The task is to find a biaxial strain in the (001) plane for AlGaN2O8 (C2). At that biaxial strain in the (001) plane, the band gap should be 6.858 eV, within 0.005 eV. Calculations with mBJ in VASP answer this. Before these calculations, the structures were relaxed. The method for that step was PBE. The settings at which a calculation may be performed are restricted to -1.6, -0.8, 0, +0.8 and +1.6 %.

At 0 %, the first run yields 6.884 eV.

This is too high. One run does not show which way to go. So the second run is at -1.6 %. It gives 6.923 eV.

The last two runs give a straight line. That line hits the target at roughly +1.07 %. So the next run is at +0.8 %. It yields 6.857 eV.

The target is 6.858 eV, and this is within the tolerance. We stop here.